This protocol describes a search through 11 oxygen vacancies in crystals that contain oxygen for a defect formation energy of 6.407 eV, within 0.100 eV. The candidates are calculated one by one with VASP 6.6.1 at the PBEsol level. The table below lists the maximum shift of a host atom of each candidate, known from earlier calculations.

```
candidate  crystal structure                                                     defect  max. shift of a host atom (Å)
ZrHfO4                P2_1/m                  O vacancy (site 2 of 4), cell of 23 atoms                          0.150
YScSi2O7                  C2                  O vacancy (site 1 of 4), cell of 32 atoms                          0.359
ScInSi2O7                 C2                  O vacancy (site 1 of 4), cell of 32 atoms                          0.626
La3YO6                  P3m1                  O vacancy (site 6 of 6), cell of 29 atoms                          0.085
ReW2O9                  Cmmm                  O vacancy (site 1 of 4), cell of 23 atoms                          0.247
Si2GeO6                   C2                  O vacancy (site 3 of 3), cell of 35 atoms                          0.595
BaLaAlO4                I4mm                  O vacancy (site 1 of 3), cell of 34 atoms                          0.062
MgZnCdO3              Cmc2_1  O vacancy (next to 1 Cd, 1 Mg and 2 Zn), cell of 23 atoms                          0.729
SiGe2SnO8                 P2        O vacancy (next to 2 Ge and 1 Sn), cell of 23 atoms                          0.175
K3Ta2NbO9             P4/mmm                  O vacancy (site 2 of 4), cell of 29 atoms                          0.167
Ta3NbO10                  P1                 O vacancy (site 1 of 10), cell of 27 atoms                          0.193
```

To guide the choice, we rely on a trend seen in earlier results for oxygen vacancies in crystals that contain oxygen: where the maximum shift of a host atom is larger, the defect formation energy is mostly lower.

The first calculation, for the O vacancy in ScInSi2O7, gives 5.765 eV. Too low. The next candidate should have a smaller maximum shift of a host atom, so we take the O vacancy in YScSi2O7, whose maximum shift of a host atom is 0.359 Å. Result: 6.028 eV. That is too low, so a crystal with a smaller maximum shift of a host atom is next: the O vacancy in ReW2O9, with a maximum shift of a host atom of 0.247 Å. It gives 3.807 eV. Contrary to the rule of thumb, the O vacancy in ReW2O9 took us further from the target. The maximum shift of a host atom evidently does not decide everything, and the search goes on. We are below the target and go to a smaller maximum shift of a host atom: the calculation for the O vacancy in BaLaAlO4, with a maximum shift of a host atom of 0.062 Å, yields 6.321 eV. Hence this crystal is the one we set out to find, and the search ends.